At which strain along [11-20] under uniaxial stress does the uniaxial stress of WN (WC type) reach 3.6 GPa, within 0.8 GPa? Calculations with PBE in CP2K answer this. Runs can only be done at -1.5, -0.75, +0.75 and +1.5 %. Nothing in between is available.

The search begins at +1.5 %, with a result of 7.6 GPa.

We know that more stretching needs more tensile stress. With the value so far too high, the next setting to try is +0.75 %. It gives 3.8 GPa.

That is close enough to the target of 3.6 GPa, so the search stops here after two runs.